## Matching a target mean nearest-neighbour distance within a set of crystals of space group P2_1/m

For 14 crystals of space group P2_1/m, the mean nearest-neighbour distance is computed candidate by candidate with PET-OMAD-S in UPET 0.3.1 until one reaches 2.661 Å within 0.040 Å.

The candidates and their known mean atomic mass:

| candidate | mean atomic mass (u) |
|---|---|
| Zr2SiGe | 70.79 |
| Ga2AsP | 61.34 |
| In2BiSb | 140.09 |
| Mo2SbS2 | 75.56 |
| ZrHfSe4 | 97.60 |
| In6S7 | 70.26 |
| NbMo | 94.43 |
| TiIrSi2 | 74.06 |
| Si2GeN4 | 26.40 |
| Ta3VC4 | 80.23 |
| SiGe2Sb4 | 94.34 |
| Ge2SiN4 | 32.77 |
| Pd2SiGe | 78.39 |
| ZrTiSi2 | 48.82 |

For crystals of space group P2_1/m, a larger mean nearest-neighbour distance is mostly found together with a higher mean atomic mass, according to earlier results. Candidates are chosen accordingly.

1. For TiIrSi2, the first candidate, the calculated mean nearest-neighbour distance is 2.414 Å.
2. The last value lies below the target. Moving to a higher mean atomic mass, NbMo (94.43 u) is calculated, and 2.740 Å is obtained.
3. A linear estimate in mean atomic mass gives about 89.49 u. The best match left is SiGe2Sb4 (94.34 u), with 2.663 Å.

The crystal therefore matches the target of 2.661 Å within tolerance, after three runs.